Which of 10 crystals that contain sulfur has a density of 4.536 g/cm³, to within 0.200 g/cm³, is determined by calculating one candidate after another with PW91 in GPAW. Known values of the mean atomic mass are collected for every candidate in the table below.

```
candidate,structure,mean atomic mass (u)
TlBiS2,R-3m,119.37
ZnPbS2,R-3m,84.17
CdS,wurtzite,72.23
Mg2SeS,P-4m2,39.91
Hg2SeS,P-4m2,128.05
Zn2SeS,P-4m2,60.45
Cd2SeS,P-4m2,83.96
K2S,antifluorite,36.75
LaS,rock salt,85.48
ZnHg2SeS2,P3m1,101.61
```

The choice of the next candidate was guided by earlier results for crystals that contain sulfur, according to which the density mostly rises with the mean atomic mass. A first calculation is performed for ZnHg2SeS2 and yields a density of 6.550 g/cm³. This result is too high, so a crystal with a lower mean atomic mass is taken next: CdS, with a mean atomic mass of 72.23 u. It gives 4.648 g/cm³. This crystal is thus the one sought, and no further candidates were calculated. In total, two runs were made.